Using HSE03 in VASP, the band gap of 13 crystals of three elements is calculated one candidate at a time until one lies within 0.2 eV of 4.4 eV. Structural relaxation was done separately, with r2SCAN, before these calculations.

Each candidate's mean atomic mass is known beforehand and is given here.

```
candidate	structure	mean atomic mass (u)
Sr3WO6	R-3	54
Nb6AlPb	Pm-3	99
Ag3AsSe4	Pmn2_1	89
YScO3	R3c	36
CsMgF3	cubic perovskite	43
K2IrF6	P-3m1	43
HfTiO4	P4/mmm	48
W2MoSi6	C222	70
BaTiTe3	P6_3/mmc	114
Ca3WO6	R-3	40
CsCu2Br3	Cmcm	83
Zr2As2S	P-3m1	73
GaInSe2	R-3m	86
```

Since earlier results for crystals of three elements mostly pair a higher mean atomic mass with a smaller band gap, the candidates are chosen accordingly. We start with Ag3AsSe4, which gives 0.7 eV. Being below the target, this calls for a lower mean atomic mass. Sr3WO6, at 54 u, gives 4.3 eV. This crystal satisfies the tolerance and is the one looked for, and the search concludes after two runs.